## Target shear modulus within a set of crystals of space group Cmmm

Among 12 crystals of space group Cmmm, one is sought whose shear modulus equals 73 GPa to within 4 GPa. Calculations with SevenNet-l3i5 in SevenNet are made for a single candidate at a time.

The candidates and their volume per atom, as obtained in earlier calculations, are tabulated below.

```json
[
  {"candidate": "AlCu2Pt", "volume per atom (Å³)": 13.603},
  {"candidate": "MnWMoB2", "volume per atom (Å³)": 10.625},
  {"candidate": "RuWMoB2", "volume per atom (Å³)": 11.293},
  {"candidate": "Cd3SnS4", "volume per atom (Å³)": 21.789},
  {"candidate": "YSc2In2N5", "volume per atom (Å³)": 12.861},
  {"candidate": "La2CdCu2", "volume per atom (Å³)": 24.495},
  {"candidate": "Zr2TiSiO8", "volume per atom (Å³)": 11.281},
  {"candidate": "SiTeO4", "volume per atom (Å³)": 10.951},
  {"candidate": "AgMo3", "volume per atom (Å³)": 16.340},
  {"candidate": "Ti3CrC2N2", "volume per atom (Å³)": 9.612},
  {"candidate": "MnAl4Co2Ni", "volume per atom (Å³)": 12.112},
  {"candidate": "LaNiPt4", "volume per atom (Å³)": 18.188}
]
```

In earlier work on crystals of space group Cmmm, those with a larger volume per atom were mostly found to have a lower shear modulus. Candidates are picked with this in mind.

First to be calculated is RuWMoB2, with a shear modulus of 99 GPa. Since the result is above the target, AlCu2Pt is chosen next for its larger volume per atom of 13.603 Å³. Its result is 45 GPa. Drawing a straight line through the two latest results gives a volume per atom of about 12.405 Å³. MnAl4Co2Ni, with 12.112 Å³, is the nearest of those remaining and gives 72 GPa. With this the search is complete after three runs: this is the crystal required.